### Screening of films with (110) faces for a target ionisation energy

Calculations with RPBE in SIESTA were performed for one candidate at a time, to identify which of 8 films with (110) faces has an ionisation energy of 5.490 eV within 0.200 eV.

Earlier calculations give the following values of the mean nearest-neighbour distance for the candidates.

```
candidate      crystal structure    film  mean nearest-neighbour distance (Å)
BSb(110)             zinc blende   9.2 Å                                2.279
AlN(110)             zinc blende  10.8 Å                                1.874
SiGeO4(110)               I4_1md   6.5 Å                                1.796
TiO2(110)                 rutile   6.6 Å                                1.870
Sn4PbTe5(110)             I4/mmm  12.9 Å                                3.065
KNaAu2(110)               P4/mmm   5.3 Å                                3.146
LuN(110)               rock salt  10.1 Å                                2.257
ZrSiO4(110)             I4_1/amd   9.4 Å                                1.743
```

Earlier results for films with (110) faces show that those with a larger mean nearest-neighbour distance mostly have a lower ionisation energy. This trend guided the choice of candidates.

The search starts with BSb(110), which gives 4.599 eV.

Since the value falls short of the target, TiO2(110) was taken next because of its smaller mean nearest-neighbour distance of 1.870 Å. The result is 7.133 eV.

A straight line through the last two results puts the target at a mean nearest-neighbour distance of about 2.135 Å. Of the remaining candidates, LuN(110) (2.257 Å) comes nearest and gives 2.510 eV.

Linear estimate: a mean nearest-neighbour distance of about 2.008 Å. Nearest remaining candidate: AlN(110), with 1.874 Å. Result: 5.528 eV.

This crystal meets the criterion, and the search stops here.